We want to know at what thickness of a film with (100) faces the density of states near the Fermi level of TiNi4W (C2/m) comes to 0.945 states/eV per atom, give or take 0.030 states/eV per atom. To find out, we run PBE in VASP 6.6.1. The available settings are 3.9, 7.8, 11.7 and 15.7 Å. Nothing in between can be computed.

The first setting is 15.7 Å, which gives 0.861 states/eV per atom. The first run used the setting at one end of the range, and its result was too low. That leaves only the settings on one side, so the next run uses 7.8 Å, which gives 1.148 states/eV per atom.

The runs at 7.8 Å and 15.7 Å bracket the target. We go to 11.7 Å, between them, and get 0.950 states/eV per atom. This is within the tolerance of the target, so the search stops here.